Using RPBE in SIESTA, the biaxial strain in the (0001) plane was adjusted from run to run to bring the minimum direct gap of SrSb2O6 (P-31m) to 2.97 eV, within 0.02 eV. The available settings are limited to -3.6, -2.4, -1.2 and 0 %.

The first run, at -1.2 %, gives 2.84 eV. As the result falls short of the target and one run cannot indicate the way to go, a further calculation is done at -3.6 %, with a result of 3.10 eV.

Drawing a straight line through the last two results puts the target near -2.4 %. At -2.4 %, the nearest setting available, the value is 2.98 eV. The value is accepted, being within the tolerance, and the search ends.

Below is a complete list of the runs described in this section, in chronological order.

```
strain (%)  minimum direct gap (eV)
-1.2                           2.84
-3.6                           3.10
-2.4                           2.98
```